# Worked example: which strain along [0001] under uniaxial stress yields the wanted band gap for InAlN2 (P3m1)

The task is to find the strain along [0001] under uniaxial stress that brings the band gap of InAlN2 (P3m1) to 1.846 eV, within 0.010 eV. Each run is a calculation with G0W0@PBE in VASP. All crystal structures had been optimized with PBEsol before the calculations. The calculations are limited to the settings -1, -0.5, 0, +0.5 and +1 %.

Step 1: run at +1 %. The value is 1.785 eV.
A first result below the target at the outermost setting leaves only one direction open. The search therefore turns to 0 % and finds 1.895 eV.
The linear estimate is +0.45 %. Of the available settings, +0.5 % is nearest. It yields 1.841 eV.
The value matches the target within the tolerance. The search is complete after three runs.

The next table summarizes the runs described so far. They are listed in the order in which they were carried out.

```
strain (%),band gap (eV)
1,1.785
0,1.895
0.5,1.841
```